# A crystal with a set ionisation energy, sought among films with (11-20) faces

The 14 candidates are films with (11-20) faces, and the aim is an ionisation energy of 6.052 eV within 0.080 eV. Calculations use r2SCAN in GPAW, one candidate per run.

The candidates and their band gap, taken from earlier calculations:

```
candidate,crystal structure,film,band gap (eV)
AlInAsP(11-20),P3m1,8.2 Å,2.02
Si3Sn(11-20),P3m1,"4.0 Å, H-capped",3.02
AlTlAsP(11-20),P3m1,10.3 Å,0.88
In2SbAs(11-20),P3m1,4.4 Å,1.80
AlInAs2(11-20),P3m1,10.4 Å,1.54
CaBe2As2(11-20),P-3m1,5.8 Å,1.12
SiGe3(11-20),R3m,"7.9 Å, H-capped",1.44
AlGaInAs3(11-20),P3m1,6.2 Å,0.70
Ba2TlPCl2(11-20),P-6m2,6.7 Å,0.29
ZnCdSe2(11-20),P3m1,6.2 Å,2.35
CaGaGeH(11-20),P3m1,4.2 Å,0.70
Sn3TeSeS(11-20),P3m1,6.4 Å,0.59
MgZn2Se3(11-20),P3m1,4.1 Å,3.01
Zn2BeSeS2(11-20),P3m1,3.7 Å,3.76
```

Among films with (11-20) faces, a larger band gap has mostly gone with a higher ionisation energy in earlier results. The choice is guided by this.

CaBe2As2(11-20) is calculated first. Its ionisation energy comes out as 4.353 eV.

Since the last value falls short of the target, a candidate with a larger band gap is chosen. MgZn2Se3(11-20) (3.01 eV) gives 6.176 eV.

The value lies above the target. A smaller band gap is therefore sought, and ZnCdSe2(11-20), at 2.35 eV, gives 6.093 eV.

This crystal is the one sought, and the search ends.